The question addressed is which of 11 crystals that contain phosphorus reaches a longitudinal speed of sound of 4.8 km/s, within 0.1 km/s. The longitudinal speed of sound is obtained candidate by candidate from PET-OMat-S calculations in UPET.

As a basis for the selection, the table lists the previously known mean atomic mass of each candidate.

| candidate | structure | mean atomic mass (u) |
|---|---|---|
| Zn2SiGeP4 | I-4 | 44 |
| TaNbP8 | P4/mmm | 52 |
| Ga4In2As3P3 | P1 | 69 |
| GaIn2As2P | P3m1 | 80 |
| CdSnAsP | R3m | 84 |
| MgCdSi2P4 | I-4 | 40 |
| TaNbP2 | C2 | 84 |
| Sc2BiP | R-3m | 82 |
| In6Sb3As2P | P3m1 | 103 |
| AlIn4BAs5P | Cm | 75 |
| PtP2 | C2/c | 86 |

Since earlier results for crystals that contain phosphorus show a lower longitudinal speed of sound mostly where the mean atomic mass is higher, the candidates are chosen with this in view. For CdSnAsP, the first candidate, the longitudinal speed of sound comes out as 3.6 km/s. The value is below the target. A lower mean atomic mass is therefore sought, and TaNbP8 (52 u) is calculated next, giving 6.1 km/s. The last two results, joined by a straight line, point to a mean atomic mass of about 69 u. Calculation for the nearest remaining candidate, Ga4In2As3P3 with 69 u, returns 4.8 km/s. The search among the crystals is therefore complete, with this crystal meeting the target of 4.8 km/s.